Finding the pressure that gives Au (fcc) a wanted elastic constant C11

At which pressure does the elastic constant C11 of Au (fcc) reach 265.71 GPa, within 4.00 GPa? We answer this with PBEsol calculations in Quantum ESPRESSO 7.5. Only the settings 0, 3, 6 and 12 GPa are available for runs.

The first run, at 3 GPa, gives 213.62 GPa. That is too low, and one run does not show which way to go, so we try 6 GPa. It gives 231.93 GPa. A linear estimate from the last two runs points to about 11.5 GPa, so we run at 12 GPa, the closest setting, and get 268.07 GPa. This is within the tolerance, so the search stops here.